Finding the biaxial strain in the (001) plane at which NbC (rock salt) reaches a target Fermi velocity

The task is to find the biaxial strain in the (001) plane at which NbC (rock salt) has a Fermi velocity of 7.829 ×10⁵ m/s, to within 0.010 ×10⁵ m/s. Calculations with PBE, performed in GPAW 26.7.0, provide the answer. Each run must use one of the following settings: -0.8, 0, +0.8 and +1.6 %.

At 0 %, the calculation yields 8.037 ×10⁵ m/s.

This lies above the target. A second run at -0.8 % is needed to establish the direction, and it gives 8.113 ×10⁵ m/s.

A straight line through the last two runs reaches the target at about +2.19 %. The nearest available setting is +1.6 %, which gives 7.824 ×10⁵ m/s.

This agrees with the target of 7.829 ×10⁵ m/s within the tolerance, which concludes the search after three runs.

All of the runs discussed so far are collected in the following table, in the order of execution.

| strain (%) | mean Fermi velocity (×10⁵ m/s) |
|---|---|
| 0 | 8.037 |
| -0.8 | 8.113 |
| 1.6 | 7.824 |